Matching a wanted ionisation energy across films with (110) faces

Which of 13 films with (110) faces has an ionisation energy of 5.441 eV, within 0.100 eV? We calculate the ionisation energy for one candidate at a time, with PBEsol in GPAW.

The table below shows the band gap for each candidate, taken from earlier calculations.

```
candidate,crystal structure,film,band gap (eV)
Cs2Ga2Br3Cl3(110),Fmm2,11.3 Å,0.8
GaAs(110),zinc blende,4.0 Å,1.5
GeSnTeSe(110),P4mm,8.9 Å,0.4
Cs2RbI3(110),I4/mmm,15.1 Å,3.9
SrTe(110),–,"9 Å, Sr at the surface",1.7
BAs(110),zinc blende,16.9 Å,0.2
AlP(110),zinc blende,15.5 Å,1.1
NaLiCl2(110),P4/mmm,8.1 Å,5.3
Zn2SiO4(110),I-42d,12.4 Å,2.2
LiZnP(110),–,"8 Å, Li at the surface",1.3
PbS(110),rock salt,12.5 Å,1.0
MoSnO4(110),I4_1md,4.7 Å,2.8
ZrCoBi(110),half-Heusler,4.3 Å,0.2
```

We draw on earlier results for films with (110) faces. In these, a larger band gap mostly means a higher ionisation energy. That steers the choice.

1. The search begins with NaLiCl2(110), at an ionisation energy of 6.736 eV.
2. The result lies above the target. The next candidate needs a smaller band gap. We take Cs2RbI3(110) (3.9 eV) and get 5.507 eV.

That matches the target of 5.441 eV, and we stop here after two runs.